Among 9 point defects in crystals that contain oxygen, one with a change in volume per atom of 12.289 % within 0.200 % is sought. LDA calculations in VASP 6.6.1 treat one candidate at a time.

Earlier calculations provide the distance to the site's neighbours for all candidates, as shown here.

| candidate | crystal structure | defect | mean distance to neighbours (Å) |
|---|---|---|---|
| Mg3Zn2CdO6 | P3m1 | Ni-doped, cell of 36 atoms | 1.939 |
| AlCuO2 | P6_3/mmc | 25% Pb | 2.297 |
| GaIn3O6 | R3 | Hg-doped, cell of 40 atoms | 2.246 |
| ZnAl2O4 | spinel | Mg-doped, cell of 28 atoms | 1.929 |
| LiAsO3 | R-3 | 25% Zn | 2.010 |
| Ag2SiTeO6 | R3 | Ge-doped, cell of 40 atoms | 1.902 |
| FeH2SO5 | C2/c | Cl-doped, cell of 36 atoms | 1.699 |
| SiGeO4 | Pc | B-doped, cell of 24 atoms | 1.449 |
| CsZnBP2O8 | P-1 | As-doped, cell of 26 atoms | 1.701 |

Within point defects in crystals that contain oxygen, earlier data link a larger distance to the site's neighbours with a larger change in volume per atom in most cases. This guides the choice, and the rule is not applied beyond point defects in crystals that contain oxygen.

The first candidate is Ni-doped Mg3Zn2CdO6, with a change in volume per atom of -0.256 %.

This is too low, so a crystal with a larger distance to the site's neighbours is next: AlCuO2 with 25% Pb, with 2.297 Å. It gives 12.417 %.

This crystal is the one sought, and the search ends after two runs.